# Finding the shear strain between [001] and [010] that gives Ba2TiPbO6 (Amm2) the band gap I want

The question is at which shear strain between [001] and [010] the band gap of Ba2TiPbO6 (Amm2) reaches 0.714 eV, within 0.006 eV, and PBEsol calculations in GPAW are used to find it. We can run the calculation at 0, +2.25, +4.5 and +6.75 % and at no other setting.

At 0 %, the first result is 0.749 eV. The first run used the setting at the very end of the range, and its result was too high, so the search continued with the settings on the only side left, beginning with +4.5 %. It gave 0.663 eV. A straight line through the last two runs reaches the target at about +1.8 %. The nearest available setting is +2.25 %, which gives 0.716 eV. The result is within the tolerance, which ends the search after three runs.